### Finding the share of Cd replaced by In that gives CdCl2 (sheet) its target maximum gap near the Fermi level

At which share of Cd replaced by In does the maximum gap near the Fermi level of CdCl2 (sheet) come to 2.61 eV, within 0.02 eV? We answer this with PBEsol runs in Quantum ESPRESSO. The only settings we can calculate are 0, 8.33, 14.29 and 25 %.

Starting point 0 %. Result: 3.95 eV. The first run sits at an end of the available settings and comes out too high. That leaves settings on one side only. Next is 8.33 %, which gives 2.60 eV. Target reached: 8.33 % gives 2.60 eV. Total: two runs.